To see at which biaxial strain in the (010) plane Bi3SbTe4Se2 (Pm) attains a band gap of 0.65 eV, within 0.02 eV, we run a sequence of calculations with G0W0@r2SCAN in VASP. The crystal structures were relaxed beforehand with HSE06+D3. The calculations are limited to a fixed set of settings, namely -2, -1, 0, +1 and +2 %, and no values in between are available.

The first calculation is done at 0 %. It gives 0.56 eV. The value is below the target. With a single point the direction is not yet known, so a second run follows at −1 %. It gives 0.47 eV. If we draw a straight line through the last two points, it meets the target near +1.0 %. We take +1 %, the closest setting we have, and obtain 0.64 eV. That meets the tolerance, and we can stop after three runs.